### Finding the biaxial strain in the (11-20) plane at which TiCrC2 (R-3m) reaches a target density

At which biaxial strain in the (11-20) plane does the density of TiCrC2 (R-3m) reach 5.685 g/cm³, within 0.010 g/cm³? Runs with PET-OMAD-S in UPET 0.3.1 answer this. The choice is limited to -1.5, -0.75, 0, +0.75 and +1.5 %, since calculations are possible at these settings and at no others.

The search begins at 0 %, with a result of 5.748 g/cm³.

It is known that stretching a crystal usually lowers its density. Because the current value is too high, the next run used +0.75 % and obtained 5.686 g/cm³.

That result is within the tolerance, and the search stops after two runs.